## Finding the strain along [001] under uniaxial stress that gives SnO2 (I4_1/amd) a chosen band gap

The aim here is to find the strain along [001] under uniaxial stress that gives SnO2 (I4_1/amd) a band gap of 3.291 eV within 0.008 eV. All calculations were done with G0W0@PBE in VASP. Before these calculations, I relaxed all structures with LDA. Only 0, +1, +2 and +3 % can be used as settings.

The first run, at +1 %, gives 3.401 eV.

The value is too high. Since one run alone does not indicate the direction, I tried 0 % next and obtained 3.451 eV.

A straight line through the last two runs reaches the target at about +3.2 %. The nearest available setting is +3 %, which gives 3.291 eV.

This falls within the tolerance, which ends the search after three runs.